## Finding the biaxial strain in the (0001) plane at which Mo2Te3S (P3m1) attains a chosen band gap

I sought the biaxial strain in the (0001) plane at which the band gap of Mo2Te3S (P3m1) reaches 0.38 eV within 0.02 eV, using rev-vdW-DF2 calculations in Quantum ESPRESSO. Calculations can be carried out only at the following settings: -2, -1, 0 and +2 %.

My first run used 0 % and gave a value of 0.23 eV.

The result is too low, but one point cannot show the direction of change, so I added a run at -2 %. This gave 0.39 eV.

The result agrees with the target within the tolerance, and the search was complete after two runs.